We look among 11 crystals of space group P4/mmm for one with a volume per atom of 16.41 Å³, within 0.20 Å³. The candidates are calculated one after the other with rMS-RPBEl, using VASP.

The table below gives the mean atomic mass of each candidate, which is known in advance.

| candidate | mean atomic mass (u) |
|---|---|
| FeSi2 | 37.3 |
| TaFePb2O6 | 74.7 |
| TaRh | 141.9 |
| CaPbF4 | 53.9 |
| CdHgO2 | 86.2 |
| RuSi2 | 52.4 |
| NbMo2 | 94.9 |
| TaRuPb2O6 | 79.2 |
| CaCuO2 | 33.9 |
| In4NiPd | 104.1 |
| WMo2 | 125.2 |

The choice is guided by earlier results for crystals of space group P4/mmm, in which those with a higher mean atomic mass mostly have a larger volume per atom as well.

The search begins with FeSi2, for which the calculation gives 12.29 Å³. The result is below the target. We therefore move to a higher mean atomic mass and take NbMo2 (94.9 u), which gives 16.26 Å³. That matches the target, 16.41 Å³, and the search ends here.